**Effective electron mass among crystals of space group P3m1**

The target is an effective electron mass of 0.67 mₑ, within 0.03 mₑ, among 13 crystals of space group P3m1. Each candidate is calculated in turn with LDA, using SIESTA 5.4.2. All structures were first relaxed with PBE. Each candidate's band gap, taken from earlier calculations, is shown in the following table.

```
candidate     band gap (eV)
Rb2Al2BiSbO7          3.135
RbLiS2                0.929
Mg2Pb2TeSe3           1.456
Ga3As2P               0.390
YAl5N6                2.527
MgZn3O4               1.249
KLiS2                 0.952
CsLiS2                0.794
MnCd2SeS2             0.319
Zn3HgS4               0.715
ZrHfSnO6              2.287
Zn5GeO6               0.380
Sc2GaN3               1.979
```

Within crystals of space group P3m1, earlier results link a larger band gap to a larger effective electron mass in most cases, which guides the choice of candidates. Zn3HgS4 comes first. Its effective electron mass is 0.11 mₑ. Since the result falls short of the target, YAl5N6 follows, its band gap being larger at 2.527 eV. The result is 0.94 mₑ. Joining the two latest results by a straight line points to a band gap of roughly 1.938 eV. Sc2GaN3, with 1.979 eV, is nearest among those left and yields 0.25 mₑ. A straight line through the last two results puts the target at a band gap of about 2.313 eV. Of the remaining candidates, ZrHfSnO6 comes nearest (2.287 eV) and gives 0.67 mₑ. With this result, the crystal sought has been found, and the search stops after four runs.